To find the share of F replaced by Cl that gives SrF2 (fluorite) a maximum zone-centre vibration frequency of 350.48 cm⁻¹ (within 7.00 cm⁻¹), we ran a series of PBEsol calculations in Quantum ESPRESSO 7.5. Only the settings 0, 25, 87.5 and 100 % can be used here, so any value in between has to be judged from these runs.

We start at 87.5 %. This gives 218.93 cm⁻¹. This falls short of the target, but the direction of change is not yet known. A run at 25 % gives 304.59 cm⁻¹. Since the last step moved toward the target without reaching it, we go further, to 0 %, and obtain 350.70 cm⁻¹. This is acceptably close to the target of 350.48 cm⁻¹, so the search is complete.

The table below lists all runs described above, in the order in which they were made.

```json
[
  {"share replaced (%)": 87.5, "max. vibration at Γ (cm⁻¹)": 218.93},
  {"share replaced (%)": 25, "max. vibration at Γ (cm⁻¹)": 304.59},
  {"share replaced (%)": 0, "max. vibration at Γ (cm⁻¹)": 350.70}
]
```